**Screening crystals that contain gallium for a target maximum zone-centre phonon frequency without LO shift**

Among 13 crystals that contain gallium, we search for one with a maximum zone-centre phonon frequency without LO shift of 679.71 cm⁻¹, within 20.00 cm⁻¹. Candidates are calculated one at a time with PBE in VASP 6.6.1.

From earlier calculations, the candidates have the following mean nearest-neighbour distances.

| candidate | mean nearest-neighbour distance (Å) |
|---|---|
| Zn2GaNi (P4/mmm) | 2.581 |
| Al3Ga2InSb6 (P31m) | 2.705 |
| Sc2GaPt (Heusler) | 2.889 |
| AlGa2SbAs2 (I-4m2) | 2.533 |
| ScAlGa2N4 (R3m) | 2.127 |
| AlGa3Bi2As2 (Cm) | 2.568 |
| GaInTeSe (P4/mmm) | 2.898 |
| Ga2InN3 (P3m1) | 1.993 |
| GaIn3S6 (R3) | 2.525 |
| GaAgSe2 (I-42d) | 2.513 |
| Ga2O3 (P-3m1) | 1.969 |
| Al5GaP6 (P3m1) | 2.383 |
| GaB2As3 (Imm2) | 2.153 |

For crystals that contain gallium, earlier results show that a larger mean nearest-neighbour distance mostly goes with a lower maximum zone-centre phonon frequency without LO shift, and the choice of candidates follows this.

We start with GaIn3S6, which gives 324.46 cm⁻¹.

The value is below the target. A candidate with a smaller mean nearest-neighbour distance, Ga2InN3 at 1.993 Å, gives 667.46 cm⁻¹.

This crystal satisfies the target within tolerance and is the one sought.